This workflow looks for the biaxial strain in the (100) plane that brings the in-plane stress of AlFe2B2 (Cmmm) to -4.1 GPa, allowing a deviation of 0.4 GPa, and answers the question with PBE calculations in VASP. Runs are possible only at the following settings: -1, -0.5, +0.5 and +1 %.

A first calculation at -0.5 % yields -2.0 GPa.

It is known that more stretching needs more tensile stress. With the value so far too high, the workflow continues on the side this indicates and calculates -1 %, which yields -4.0 GPa. The target is met at -1 %, with -4.0 GPa, and the workflow finishes after two runs.